**Search over share of Ge replaced by C for the mean nearest-neighbour distance of Si7Ge4Sn3 (Cm)**

The question is which share of Ge replaced by C brings the mean nearest-neighbour distance of Si7Ge4Sn3 (Cm) to 2.43 Å, within 0.02 Å. It is answered with PET-MAD-S 1.6 in UPET. The data set covers 0, 25, 50 and 75 % and no other settings.

We start at 25 %. This gives 2.29 Å. Too low. A single run gives no direction, so we try 75 %. The result is 2.10 Å. Wrong direction. A run at 0 %, on the other side, gives 2.43 Å. That is within the tolerance. In total the search took three runs.